The density of CaFe2As2 (I4/mmm) should come to 6.25 g/cm³ (tolerance 0.01 g/cm³). The biaxial strain in the (110) plane is varied, and each setting is calculated with TPSS in VASP. We can set up runs at -2.4, -1.6, -0.8 and 0 % and at no other setting.

First run at 0 %: 6.18 g/cm³.

Current value too low. As stretching a crystal usually lowers its density, -1.6 % is the setting to try now. It gives 6.33 g/cm³.

A straight line through the last two runs reaches the target at about -0.75 %. The nearest available setting is -0.8 %, which gives 6.25 g/cm³.

This meets the target of 6.25 g/cm³. Search ends.